## The electron affinity of films with (110) faces and a search for a target value

Using PySCF with PBE, the electron affinity is calculated for one candidate at a time, to find which of 12 films with (110) faces has a value of 1.3 eV, within 0.1 eV. A separate method, LDA, was used to relax the crystal structures before these calculations were made.

From previous calculations, the band gap is known for all of the candidates. These values are collected in the table.

| candidate | crystal structure | film | band gap (eV) |
|---|---|---|---|
| InSb(110) | – | 11 Å, Sb at the surface | 0.58 |
| InAs(110) | zinc blende | 4.3 Å | 1.54 |
| CsCl(110) | – | 8 Å, Cs at the surface | 4.55 |
| PbSe(110) | rock salt | 4.4 Å | 1.48 |
| AgInTe2(110) | I-42d | 9.0 Å | 1.13 |
| SnS2(110) | I-42d | 7.6 Å | 1.32 |
| CsTl2Cl3(110) | – | 8 Å, Tl at the surface | 2.31 |
| In5Sb3As2(110) | – | 11 Å, As at the surface | 0.54 |
| CsRb2Cl3(110) | – | 8 Å, Rb at the surface | 4.31 |
| In5Sb3P2(110) | – | 11 Å, P at the surface | 0.39 |
| In5Bi2Sb3(110) | – | 11 Å, Bi at the surface | 0.52 |
| CsAg2Cl3(110) | – | 8 Å, Ag at the surface | 0.58 |

Earlier results for films with (110) faces show that those with a larger band gap mostly have a lower value of the electron affinity. This was used to guide the choice of candidates.

1. For the first candidate, In5Bi2Sb3(110), the calculated electron affinity is 3.6 eV.
2. The value is too high. The next choice is therefore CsTl2Cl3(110), which has a larger band gap of 2.31 eV, and its result is 3.8 eV.
3. Against the rule of thumb, CsTl2Cl3(110) gives a value further from the target. So the band gap is only a rough guide, and more candidates are tried. Since the result is above the target, a crystal with a larger band gap is chosen next. This is CsCl(110), whose band gap is 4.55 eV, and it gives 0.8 eV.
4. A straight line through the two latest results points to a band gap near 4.18 eV. The remaining candidate closest to this is CsRb2Cl3(110) (4.31 eV). The calculation yields 1.3 eV.

This matches the target of 1.3 eV within the tolerance, so the search among the crystals ends here.